## Selection from crystals that contain aluminium by band gap

Among 10 crystals that contain aluminium, one with a band gap of 1.555 eV, within 0.090 eV, was sought. Each candidate was calculated in turn with PBE in the unnamed code. The table below lists the mean nearest-neighbour distance of each candidate, taken from earlier calculations.

\begin{tabular}{lr}
\hline
candidate & mean nearest-neighbour distance (Å) \\
\hline
Zn2Al3GaO8 (Cm) & 1.9187 \\
NaAlO2 (R-3m) & 2.0576 \\
TiTaAlC (P-6m2) & 2.3287 \\
AlBiO3 (cubic perovskite) & 2.0540 \\
Al3GaSe6 (R3) & 2.5482 \\
Al2In6AsN7 (Cm) & 2.1017 \\
Ca3Al2GaSb (Imm2) & 2.8682 \\
Al2In4SbAs3P2 (P1) & 2.5149 \\
Sc4AlN5 (C2/m) & 2.1873 \\
AlGa4Sb3AsP (P1) & 2.5263 \\
\hline
\end{tabular}

Previous results for crystals that contain aluminium indicated that the band gap mostly fell as the mean nearest-neighbour distance rose, those with a larger mean nearest-neighbour distance having a smaller band gap. The search followed this.

The first candidate was AlGa4Sb3AsP, with a band gap of 0.202 eV.

The value was below the target. A smaller mean nearest-neighbour distance was needed, and Sc4AlN5, at 2.1873 Å, gave 0.257 eV.

Being too low, the result pointed to a smaller mean nearest-neighbour distance. Zn2Al3GaO8 (1.9187 Å) was calculated next and gave 2.223 eV.

By a straight line through the last two points, the target lay at a mean nearest-neighbour distance of about 2.0100 Å. Among the remaining candidates AlBiO3 was nearest (2.0540 Å) and gave 1.522 eV.

That result was within the tolerance, and the search among the crystals ended with this one.